### A search among crystals that contain silver for a given formation energy

The following question is considered: which of 14 crystals that contain silver has a formation energy of -1.0828 eV/atom, within 0.0600 eV/atom? The formation energy is obtained with HSE06 in VASP 6.6.1, one candidate after another. Earlier calculations provide the mean nearest-neighbour distance for every candidate. These values are collected in the following table.

```
candidate    structure  mean nearest-neighbour distance (Å)
AlGaAg2O4        P-6m2                               1.9961
AlGaAg2O4        P-3m1                               1.9958
AlGa2Ag3S6        P31c                               2.4199
AlGa3Ag4Te8         C2                               2.6767
ZnCuAgSiSe4        I-4                               2.3821
NaAl2AgSe4         I-4                               2.4840
Mg2InAgSe4       I-42m                               2.5918
CuAgSb2S4       Pmn2_1                               2.3961
InAgO2            R-3m                               2.1086
CoAg2SiTe4         I-4                               2.6104
LiTa2AgO6           R3                               1.9908
AlIn3Ag4Se8         C2                               2.5531
ZnAg2SiTe4         I-4                               2.6147
AgInTe2          I-42d                               2.8103
```

The choice is guided by a trend seen in earlier results for crystals that contain silver: among them, a larger mean nearest-neighbour distance mostly goes with a higher formation energy.

The search begins with ZnAg2SiTe4, and its formation energy is found to be -0.2947 eV/atom. The value is too high. The next candidate is therefore ZnCuAgSiSe4, whose mean nearest-neighbour distance is smaller, at 2.3821 Å, and for which -0.5075 eV/atom is obtained. To lower the result, a crystal with a smaller mean nearest-neighbour distance is required, and InAgO2, with 2.1086 Å, is selected. It gives -1.1165 eV/atom. Since this value lies within the tolerance, the crystal is identified as the one that was sought, three runs having been made in all.